At which biaxial strain in the (0001) plane does the density of VGaC2 (P3m1) reach 4.681 g/cm³, within 0.008 g/cm³? Calculations with PBE in GPAW answer the question. Calculations are available only at -1, 0, +1 and +2 %.

The calculation at 0 %, the first in the series, gives 4.787 g/cm³. The value found up to this point is too high. Stretching a crystal usually lowers its density, so the search moves to +1 %, where the result is 4.732 g/cm³.

On a straight line through the last two runs, the target falls at roughly +1.9 %. The next run is therefore at +2 %, which gives 4.677 g/cm³. The target is reached within the tolerance, and the search finishes here.